Search among 14 crystals of space group Fm-3m for a band gap of 5.3 eV, tolerance 0.2 eV. Method: mBJ in VASP, one candidate per run. All geometries come from a prior relaxation with PBEsol. The mean atomic mass of each candidate is already known:

| candidate | mean atomic mass (u) |
|---|---|
| Ca2MgSO6 | 23.3 |
| Cs2SnI6 | 127.3 |
| Cs2NaFeF6 | 45.9 |
| Ca2TiSiO6 | 25.2 |
| YTaGe2O6 | 51.1 |
| KLaTi2O6 | 37.0 |
| KLaHf2O6 | 63.1 |
| K2MgZnF6 | 28.2 |
| Li3Sb | 35.6 |
| K2NbBiO6 | 47.6 |
| Sr2HfTiO6 | 49.8 |
| Ba2MgSO6 | 42.7 |
| K3CrF6 | 28.3 |
| Sr2MgSO6 | 32.8 |

In earlier results for crystals of space group Fm-3m, mean atomic mass and band gap mostly move in opposite directions. A higher mean atomic mass points to a smaller band gap. The next candidate is picked on that basis.

Start: Sr2HfTiO6, with a band gap of 3.7 eV.

The value falls short. A crystal with a lower mean atomic mass should help. K3CrF6, at 28.3 u, gives 5.3 eV.

This is the crystal that was looked for. The search ends after two runs.